At which biaxial strain in the (001) plane does the band gap of Ba3HfSn2O9 (P4/mmm) reach 1.287 eV, within 0.020 eV? We answer this with optB88-vdW calculations in CP2K 2026.2. The settings you can choose from are -3, -2, -1 and 0 %, and nothing in between can be run.

Our first run is at -1 %. The result is 1.073 eV.

The value lies below the target, and one run alone does not show the direction. So we also calculate at -3 % and get 1.276 eV. That is close enough to the target of 1.287 eV, and we stop after two runs.